The question is at which pressure the density of SnPbTeS (R3m) reaches 6.974 g/cm³, within 0.030 g/cm³. It is answered by calculations with PBE in the unnamed plane-wave code. At settings other than 0, 0.5, 1 and 2 GPa, no runs could be done.

Starting at 0 GPa, one obtains 6.707 g/cm³. The current result is too low, and pressure raises the density. This fixes the side on which the next setting is chosen. At 1 GPa the calculation gives 6.888 g/cm³. The last step went in the right direction but not far enough. The next run is at 2 GPa, further along, and gives 7.030 g/cm³. Between the adjacent settings 1 GPa and 2 GPa the result passes the target of 6.974 g/cm³ without either value lying within the tolerance. The nearest result is that of 2 GPa, 7.030 g/cm³. Interpolating linearly, the target would be reached at about 1.61 GPa.